Using optB88-vdW in SIESTA, we calculate the band gap of 13 crystals that contain aluminium one at a time until we find one at 3.810 eV, within 0.200 eV.

For each candidate, the volume per atom is known from previous calculations, as listed below.

| candidate | structure | volume per atom (Å³) |
|---|---|---|
| AlIn5Sb2As4 | Pmm2 | 30.899 |
| LuAlO3 | R32 | 11.330 |
| Al3Co | Cu3Au type | 13.793 |
| YAlGaN3 | C2/m | 11.172 |
| LiAlO2 | P4_12_12 | 10.811 |
| Al4CuRh | I422 | 15.649 |
| Al4Ni3Pd | P4/mmm | 12.906 |
| LuAlGa2Se6 | R3 | 24.020 |
| Al2O3 | R-3c | 8.846 |
| AlNiRhIr | R3m | 13.673 |
| AlIn4P5 | R3m | 25.732 |
| LaAlO3 | Imma | 11.194 |
| GaAlP2 | P-4m2 | 21.216 |

For crystals that contain aluminium, previous results suggest that the volume per atom and the band gap tend to move in opposite directions: a larger volume per atom mostly means a smaller band gap. The search makes use of this.

1. A first run for AlIn5Sb2As4 yields 0.000 eV.
2. Since the value is too low, we picked GaAlP2, which has a smaller volume per atom of 21.216 Å³. The result is 1.585 eV.
3. This falls short of the target. A candidate with a smaller volume per atom is needed, and AlNiRhIr, with a volume per atom of 13.673 Å³, gives 0.000 eV.
4. Against the rule of thumb, AlNiRhIr takes us further from the target. Clearly the volume per atom is not the only factor. Since the value is too low, we picked LiAlO2, which has a smaller volume per atom of 10.811 Å³. The result is 4.619 eV.
5. The last two results define a straight line that reaches the target at a volume per atom of about 11.312 Å³. Among those left, LuAlO3 is closest (11.330 Å³), and its result is 4.009 eV.

This crystal is the one we were looking for, so the search stops here.